For Au (fcc) I look for the pressure that brings the density to 18.78 g/cm³, give or take 0.08 g/cm³, using EAM in LAMMPS. My calculations are restricted to 0, 4, 8, 12 and 16 GPa, so the answer has to come from those runs.

At 16 GPa the first run gives 19.91 g/cm³. Pressure raises the density. With the current value too high, that points me to 12 GPa, and the run there gives 19.54 g/cm³. Drawing a straight line through the last two results, I expect the target near 3.8 GPa. I run the closest setting, 4 GPa, and get 18.74 g/cm³. That is within the tolerance, so I stop here after three runs.